Problem: at which strain along the line at right angles to a shortest lattice vector under uniaxial stress does the electron affinity of W2MoS6 (single layer) reach 4.057 eV, within 0.008 eV? Calculations with PBEsol in Quantum ESPRESSO answer this. At settings other than 0, +0.8, +1.6 and +2.4 %, no runs are possible.

A first calculation at +2.4 % yields 4.106 eV. Result of the first run: too high, at an extreme setting. That leaves the settings on one side only. Next: +0.8 %, which gives 4.000 eV. The straight line through the last two points meets the target near +1.66 %. Next, then, is +1.6 %, with 4.053 eV. The search therefore ends here, after three runs, with a result close enough to 4.057 eV.

Below is a summary of all runs, kept in the order in which they were performed.

```
strain (%)	electron affinity (eV)
2.4	4.106
0.8	4.000
1.6	4.053
```